# Step by step: choosing the biaxial strain in the (001) plane for a wanted in-plane stress in Si7Sn (P-43m)

Suppose we need the in-plane stress of Si7Sn (P-43m) to be -0.71 GPa, to within 0.10 GPa. At which biaxial strain in the (001) plane does that happen? Calculations with AM05 in VASP 6.6.1 can tell us. Before you choose, check which settings are available. The calculations exist only for -1, -0.5, +0.5 and +1 %.

At -1 %, the first run comes out at -1.50 GPa. So far the value is too low. Since more stretching needs more tensile stress, the next setting should lie on the side this points to, so we try +0.5 %. It gives 0.72 GPa. A straight line through the last two runs reaches the target at about -0.47 %. The nearest available setting is -0.5 %, which gives -0.74 GPa. That is within the tolerance of the target, so the search is finished.